Calculations at the PBEsol level in SIESTA 5.4.2 are used here to find at which biaxial strain in the (0001) plane the maximum atomic spin moment of Li2NbOsO6 (R3) equals 0.63 μB, within 0.01 μB. Runs are possible only at the following settings: -2.4, -1.6, -0.8 and 0 %.

At 0 %, the first result is 0.54 μB. Too low at the extreme setting means the remaining settings are all on one side. The next run uses -0.8 % and returns 0.59 μB. Using a straight line through the two latest results gives about -1.44 %, and the run at -1.6 %, the nearest setting, gives 0.63 μB. This lies within the tolerance, so the search ends here.